### Setting the ionisation energy of BaO2 (I4/mmm) by varying the thickness of a film with (001) faces

We search for the thickness of a film with (001) faces at which the ionisation energy of BaO2 (I4/mmm) equals 4.424 eV within 0.005 eV, using PBE in PySCF 2.15.1. The crystal structures had been relaxed with r2SCAN before these calculations. Runs can only be done at 3.4, 6.9, 10.3 and 13.7 Å. Nothing in between is available.

The search begins at 6.9 Å, with a result of 4.378 eV.

This is too low, and a single run does not show which way to go. A second run at 13.7 Å gives 4.424 eV. That is close enough to the target of 4.424 eV, so the search stops here after two runs.